Using PBEsol in Quantum ESPRESSO, I look for the biaxial strain in the (001) plane at which SnO2 (rutile) reaches a mean nearest-neighbour distance of 2.03 Å, within 0.01 Å. Runs are available at -3, -2, -1 and 0 % and at no other settings.

The first run, at 0 %, gives 2.07 Å. So far the result is too high. Because stretching a crystal usually moves its atoms apart, the next run used -2 %. It gives 2.03 Å. It matches the target of 2.03 Å within the tolerance. Search complete.